Searching among crystals that contain magnesium for a target band gap

Which of 10 crystals that contain magnesium has a band gap of 5.911 eV, within 0.200 eV? The band gap is calculated for one candidate at a time with HSE03 in VASP. Prior to these calculations, the structures were relaxed with PBE. The mean atomic mass of each candidate is already known and is listed below.

```
candidate  structure  mean atomic mass (u)
MgCd3S4        Pm-3m                 61.22
MgZnSn2O6         R3                 42.31
MgZnGe2O6         R3                 33.09
MgGa2SiO6      P-6m2                 28.78
MgZn3Se4       Pm-3m                 67.04
MgZnSi2O6         R3                 24.18
MgHf2ZnO6         R3                 54.27
YMgAuPb        F-43m                129.35
MgV2SnO8        Amm2                 31.07
Mg3CdS4        Pm-3m                 39.20
```

Earlier results for crystals that contain magnesium show that those with a higher mean atomic mass mostly have a smaller band gap. This tendency guides the choice among the candidates. Starting with MgGa2SiO6, we obtain a band gap of 1.574 eV. With the result below the target, we continue with MgZnSi2O6, whose mean atomic mass is lower at 24.18 u. It gives 5.964 eV. This crystal is therefore the one that was sought, and the search ends after two runs.